A formation energy of −0.257 eV/atom, within 0.030 eV/atom, is the target. The 10 candidates are crystals that contain zinc, and each is calculated individually with PBEsol in Quantum ESPRESSO.

The mean atomic mass of each candidate is already known and listed below.

```
candidate,mean atomic mass (u)
Zn3Cd2Se2S3 (R3m),68
Zn2Cd2SeS3 (P3m1),66
Zn2PdPtO4 (R-3m),62
ZnCr4CuSe8 (F-43m),69
ZnCd3S4 (Cm),66
ZnGeSe2 (R-3m),74
MgZn2Cd3O6 (Cm),49
NaZnHBr2 (Pmmm),50
YZnSiN3 (Cc),37
Zn2Hg4Te3SeS2 (Pm),122
```

Among crystals that contain zinc, a higher mean atomic mass mostly goes with a higher formation energy, as earlier results show. The search uses this to choose the next candidate.

1. Beginning with NaZnHBr2, the calculated formation energy is −0.829 eV/atom.
2. A result that is too low calls for a higher mean atomic mass. The candidate ZnCr4CuSe8 has 69 u. It yields −0.492 eV/atom.
3. A straight line through the last two results puts the target at a mean atomic mass of about 82 u. Of the crystals left, ZnGeSe2 comes nearest (74 u) and gives −0.318 eV/atom.
4. Being below the target, this calls for a candidate with a higher mean atomic mass. Zn2Hg4Te3SeS2, at 122 u, gives −0.245 eV/atom.

The result meets the target of −0.257 eV/atom within the tolerance. This crystal is the one sought, and the search ends after four runs.